For In2Ge2O7 (Fd-3m), the mean nearest-neighbour distance is to reach 1.929 Å, within 0.005 Å. The share of Ge replaced by Si needed for this is found with PBE calculations in the unnamed plane-wave code. The calculations cover only the settings 0, 25, 50, 75 and 100 %.

The search starts at 25 %. This gives 1.938 Å.

The result is too high, but one run cannot show which way to move. A second run at 50 % gives 1.912 Å. No setting meets the target of 1.929 Å. It lies between the results for 25 % and 50 %, which are neighbours. Both miss the tolerance. The nearest result is 1.938 Å, from 25 %. Linear interpolation puts the target at about 34 %.